Which of 9 crystals of space group Imm2 that contain lead has a minimum optical phonon frequency of 32.90 cm⁻¹, within 0.90 cm⁻¹? The minimum optical phonon frequency is calculated with PET-OMat-S in UPET 0.3.1, one candidate at a time.

For each candidate, the bulk modulus from earlier calculations is given in the table below.

```
candidate  bulk modulus (GPa)
Ge2Pb5C3                 53.7
GeSnPb                   36.1
GePb5C4                  67.3
GePb3C2                  60.0
Ge2Sn3Pb                 37.4
Hf2SiPbO8               187.2
Ge5SnPb4                 38.3
Ge9Pb                    50.6
HgPb2Te3                 18.2
```

Earlier results for crystals of space group Imm2 that contain lead show that a higher bulk modulus mostly goes with a higher minimum optical phonon frequency. This is used to guide the choice of candidates.

The search is begun with HgPb2Te3, for which 14.98 cm⁻¹ is obtained. As the value lies below the target, GePb5C4 is selected, having a higher bulk modulus of 67.3 GPa. It gives 43.19 cm⁻¹. A straight line through the last two results puts the target at a bulk modulus of about 49.4 GPa. Of the remaining candidates, Ge9Pb comes nearest (50.6 GPa) and gives 36.32 cm⁻¹. A straight line through the last two results puts the target at a bulk modulus of about 42.3 GPa. Of the candidates left, Ge5SnPb4 comes nearest, at 38.3 GPa. It gives 33.36 cm⁻¹. The target, 32.90 cm⁻¹, is met by this crystal, which is therefore the one sought.